### The strain along [010] under uniaxial stress at which La2LuAlO6 (C2/m) reaches a desired minimum direct gap

To find where the minimum direct gap of La2LuAlO6 (C2/m) comes to 3.80 eV, within 0.01 eV, we vary the strain along [010] under uniaxial stress and calculate each setting with PBEsol in VASP 6.6.1. Only the settings -3.6, -2.4, -1.2 and 0 % are available for calculation.

Starting at 0 %, we get 3.93 eV. The search starts at an extreme setting, and the value there is too high. That leaves only one direction to go. Setting -2.4 % comes next and yields 3.88 eV.

The direction is right, the distance not yet. At -3.6 %, the value is 3.80 eV. That is within the tolerance, so the search stops here.